This study seeks the shear strain between [110] and [001] that brings the mean nearest-neighbour distance of BaSrTi2O6 (P4/mmm) to 2.1398 Å, within 0.0008 Å, by means of PBE calculations with VASP. In the present work, only the settings 0, +2.25, +4.5 and +6.75 % were accessible to calculation.

We begin at +2.25 %, which gives 2.1524 Å.

This value is too high, and since a single run does not indicate the direction of change, a second run is made at 0 %. It gives 2.1566 Å.

Since the previous step led away from the target, the next calculation is placed on the other side, at +6.75 %, yielding 2.1403 Å.

With this result inside the tolerance, the search is complete after three runs in total.